For WMoSe4 (Pmma), I searched for the biaxial strain in the (100) plane that brings the minimum direct gap to 1.34 eV ± 0.01 eV. All runs used HSE06@PBE in GPAW 26.7.0. I took the structures from an earlier relaxation at the PBE+D3(BJ) level. Calculations can be carried out at -2, -1, 0, +1 and +2 % and at no other setting.

Starting point: +1 %, result 1.54 eV. The value is above the target. To find the direction, I tried 0 %, which gave 1.47 eV. From a straight line through the last two runs I expected the target near -1.9 %. The run at -2 %, the nearest setting, gave 1.34 eV. The result lies within the tolerance of the target, so no further runs are needed.